### Search for the biaxial strain in the (001) plane that gives In2SiGeO7 (Cm) the wanted volume per atom

The aim is to find the biaxial strain in the (001) plane at which In2SiGeO7 (Cm) has a volume per atom of 12.294 Å³ (within 0.010 Å³), using PBEsol calculations carried out with VASP. Only the settings -2.25, -1.5, -0.75 and 0 % were accessible in the calculations.

The search begins at 0 %, where the result is 12.478 Å³. Given that stretching a crystal usually gives it more volume, and that the value so far is too high, the next setting is -0.75 %. It gives 12.386 Å³. The linear estimate based on the last two runs is about -1.50 %. Running at the nearest available setting, -1.5 %, yields 12.293 Å³. That is close enough to 12.294 Å³, and the search concludes after three runs.